Here, 12 crystals that contain indium are candidates for a band gap of 1.4 eV, with a tolerance of 0.1 eV. Their band gaps are calculated singly with revPBE, run in GPAW, until one fits. The table below lists the candidates together with their formation energy, as obtained in earlier calculations.

```
candidate     structure  formation energy (eV/atom)
InBAsP              R3m                       0.114
AlInO3              R3c                      −2.027
BeInAs         P6_3/mmc                      −0.003
ZnIn2S4          spinel                      −0.574
GaInO3              R3c                      −1.498
In2Pt      antifluorite                      −0.471
AlIn3N4              Cm                      −0.073
Y3InC             Pm-3m                      −0.595
InFeCo2         Heusler                       0.063
LiInTe2           P-4m2                      −0.655
ScInN2             R-3m                      −0.619
AlInO3             R-3c                      −1.985
```

In crystals that contain indium, as earlier calculations show, a higher formation energy mostly coincides with a smaller band gap. The search takes this tendency as its guide.

For InBAsP, the first crystal examined, the result is 0.0 eV. The last result lies below the target, which points to a crystal with a lower formation energy. LiInTe2, at −0.655 eV/atom, produces 0.9 eV. Since the value is too low, the next candidate should have a lower formation energy. GaInO3, with −1.498 eV/atom, gives 1.4 eV. This crystal fulfils the requirement, and no further candidates need to be examined.